## Matching the band gap of Y2InCu3O6 (C2/m) to a target through the pressure

At which pressure does the band gap of Y2InCu3O6 (C2/m) reach 2.121 eV, within 0.020 eV? Calculations with LDA in GPAW answer this. All crystal structures had been relaxed with r2SCAN before these calculations. The possible settings are 0, 4, 8 and 12 GPa, and no others.

First result: 1.890 eV, at 0 GPa. Since the first run was already at an end of the range and came out too low, all remaining settings lie on one side. 4 GPa is next and gives 1.995 eV. A linear estimate from the last two runs puts the target at about 8.8 GPa, so we run the closest setting, 8 GPa, and get 2.085 eV. Right direction, too short a step. Going on to 12 GPa gives 2.164 eV. The search ends without a match. The target, 2.121 eV, lies between the results for the neighbouring settings 8 GPa and 12 GPa, yet both miss it by more than the tolerance. 8 GPa comes closest, at 2.085 eV. Linear interpolation puts the target near 9.8 GPa.